# ScAl2InN4 (Imma): adjusting share of Al replaced by Ga to reach a wanted volume per atom

For ScAl2InN4 (Imma), we look for the share of Al replaced by Ga that brings the volume per atom to 10.072 Å³, allowing a tolerance of 0.030 Å³. Each run is a calculation with PBEsol in VASP. It is worth stating the constraint explicitly: the only settings available for runs are 0, 25, 50, 75 and 100 %.

The first run, at 100 %, gives 10.653 Å³.

With the first run at one end of the range and its value too high, there is only one direction left to search. 75 % comes next and yields 10.508 Å³.

We are closer, though not yet there. Continuing to 50 %, we find 10.361 Å³.

A linear estimate from the last two runs puts the target at roughly 1 %. The nearest setting is 0 %, which gives 10.088 Å³.

This is within the tolerance, and the search is complete after four runs.

Set out in sequence, the runs just described are as follows.

```
share replaced (%)  volume per atom (Å³)
100                               10.653
75                                10.508
50                                10.361
0                                 10.088
```